For SnPbTeSe (P4/mmm), the biaxial strain in the (001) plane is adjusted until the volume per atom comes to 29.50 Å³, within 0.08 Å³. The volume per atom is calculated with PBEsol in Quantum ESPRESSO 7.5. Runs are available only at -3, -2, -1 and 0 %.

Starting at 0 %, the calculation gives 30.06 Å³. The last result was too high. The next setting was chosen on the side indicated by a known effect. That effect is that stretching a crystal usually gives it more volume. With −2 %, the value is 28.92 Å³. A straight line through the last two runs reaches the target at about −1.0 %. The nearest available setting is −1 %. It gives 29.49 Å³. This is within the tolerance of the target, so the search stops.